### Biaxial strain in the (001) plane required for a target magnetocrystalline anisotropy energy in MnN (I4/mmm)

At which biaxial strain in the (001) plane does the magnetocrystalline anisotropy energy of MnN (I4/mmm) come to 0.04 meV/atom, within 0.01 meV/atom? Calculations with LDA in the unnamed plane-wave code are used to answer this. No runs can be made at settings other than -1, 0, +1 and +2 %.

The search begins at +2 %, which gives 0.00 meV/atom.

Starting from an extreme setting gave a value that is too low. That leaves settings on one side only, and the next run, with 0 %, gives 0.08 meV/atom.

From a straight line through the two latest points, the target lies at about +1.0 %. At +1 %, the nearest setting, the result is 0.04 meV/atom.

This run is within the tolerance. No further settings are tried.